**Thickness of a film with (110) faces and the mean nearest-neighbour distance of SiS2 (I-42d)**

The aim was to find the thickness of a film with (110) faces at which the mean nearest-neighbour distance of SiS2 (I-42d) reached 2.0878 Å, within 0.0020 Å. Each run was a PBEsol calculation in GPAW. Runs were possible only at 7.6, 9.5, 11.4 and 13.3 Å.

The starting point was 7.6 Å, where the value came out as 2.0738 Å. The value from the first run, made at the edge of the available settings, was too low. This left settings on one side only. 9.5 Å came next and gave 2.0886 Å. Since this lay within the tolerance, the search was complete.